Out of 14 crystals that contain aluminium, I looked for one with a Young's modulus of 202.29 GPa, within 10.00 GPa. Each candidate was calculated in turn using r2SCAN+rVV10 in the unnamed plane-wave code.

Values of the formation energy from earlier calculations are available for all the candidates and are listed in the table.

```
candidate          structure  formation energy (eV/atom)
AlInO3      cubic perovskite                       -2.16
Sc5AlN6                P-6m2                       -1.97
MgHfAl2O6             P4/mmm                       -2.97
SrHfAl2O6             P4/mmm                       -3.28
CaHfAl2O6             P4/mmm                       -3.26
Al2Ga3InN6              P31m                       -0.93
AlGa5N6                 P3m1                       -0.87
HfAl2SnO6             P4/mmm                       -2.73
AlGaPN                  P3m1                       -0.51
AlInCu2O4              P-3m1                       -1.74
Al2GaAs3              Cmc2_1                       -0.54
GaAlP2                  P3m1                       -0.61
Al3NiPt                 P3m1                       -0.83
AlGa2In2P5             I-4m2                       -0.47
```

Among crystals that contain aluminium, previous results show that the Young's modulus is mostly lower where the formation energy is higher, so the choice was guided by the formation energy.

The search started with CaHfAl2O6, giving a Young's modulus of 372.00 GPa. Since the result is too high, I moved to AlInCu2O4, whose formation energy is higher at -1.74 eV/atom, and this gives 141.38 GPa. The last two results give a linear estimate of about -2.14 eV/atom for the formation energy. Among those left, AlInO3 comes nearest at -2.16 eV/atom, and its result is 272.59 GPa. Based on a straight line through the last two results, the formation energy needed is about -1.93 eV/atom. The closest remaining candidate is Sc5AlN6 (-1.97 eV/atom), giving 201.64 GPa. Since this is within the tolerance, the search ended here with the crystal that was being looked for, having needed four runs.